I sought the pressure at which the density of Al2Co (Cmmm) comes to 5.56 g/cm³ with a tolerance of 0.02 g/cm³, running LDA calculations in Quantum ESPRESSO 7.5 at several settings. The available data are limited to the settings 0, 5, 10 and 15 GPa.

The first run, at 0 GPa, gives 5.14 g/cm³.

It is known that pressure raises the density. With the current value too low, this points me towards 5 GPa, where the result is 5.29 g/cm³.

On a linear estimate from the last two runs, the target lies at about 14.0 GPa. The next run was therefore at 15 GPa, which is as close as the settings allow, and it gives 5.57 g/cm³.

With this result inside the tolerance, no further runs are needed. The search took three runs.